Which of 8 crystals of space group F-43m has a formation energy of -1.625 eV/atom, within 0.060 eV/atom, was determined by calculating the formation energy of the candidates one by one with r2SCAN in VASP 6.6.1. The candidates are listed below together with their known mean atomic mass.

```json
[
  {"candidate": "MgTiGaIr", "mean atomic mass (u)": 84},
  {"candidate": "CdAg2Pb", "mean atomic mass (u)": 134},
  {"candidate": "Li2GaAu", "mean atomic mass (u)": 70},
  {"candidate": "LaTiFePbO6", "mean atomic mass (u)": 55},
  {"candidate": "CdZnS2", "mean atomic mass (u)": 60},
  {"candidate": "TaRuWMo", "mean atomic mass (u)": 140},
  {"candidate": "RbKInAgCl6", "mean atomic mass (u)": 56},
  {"candidate": "TaNbCo4", "mean atomic mass (u)": 85}
]
```

Among crystals of space group F-43m, a higher mean atomic mass has been found in earlier results to go mostly with a higher formation energy, and the selection was guided accordingly. The search was started with Li2GaAu, giving -0.549 eV/atom. This result is too high, so a crystal with a lower mean atomic mass was chosen next: LaTiFePbO6, whose mean atomic mass is 55 u. It gave -2.653 eV/atom. Fitting a straight line to the last two results pointed to a mean atomic mass of about 62 u. Next was CdZnS2, with 60 u, the nearest available. Result: -0.853 eV/atom. The value being above the target, the next candidate was RbKInAgCl6, which has a lower mean atomic mass (56 u). It gave -1.600 eV/atom. Since this result lies within the tolerance, the search was concluded with this crystal.